For Ag (fcc), a Fermi velocity of 14.237 ×10⁵ m/s is targeted, with a tolerance of 0.010 ×10⁵ m/s. The pressure is varied, and each setting is calculated with AM05 in VASP 6.6.1. Each calculation must use one of the settings 0, 1.5, 3 and 4.5 GPa. Settings outside this list are not available.

A first calculation is made at 0 GPa. It yields 14.143 ×10⁵ m/s. The first run was made at an extreme setting. Its result was too low. This left only the settings on one side as candidates. The next choice was 1.5 GPa, which gave 14.202 ×10⁵ m/s.

Drawing a straight line through the last two points places the target near 2.4 GPa. At 3 GPa, the nearest setting, the result is 14.257 ×10⁵ m/s. Between the neighbouring settings 1.5 GPa and 3 GPa, the result passes the target of 14.237 ×10⁵ m/s. Neither of the two results is close enough to count. The closest is the one for 3 GPa, at 14.257 ×10⁵ m/s. The target would be reached at about 2.5 GPa if the result varied linearly between them.

The complete set of runs is given below in the order of execution.

```json
[
  {"pressure (GPa)": 0, "mean Fermi velocity (×10⁵ m/s)": 14.143},
  {"pressure (GPa)": 1.5, "mean Fermi velocity (×10⁵ m/s)": 14.202},
  {"pressure (GPa)": 3, "mean Fermi velocity (×10⁵ m/s)": 14.257}
]
```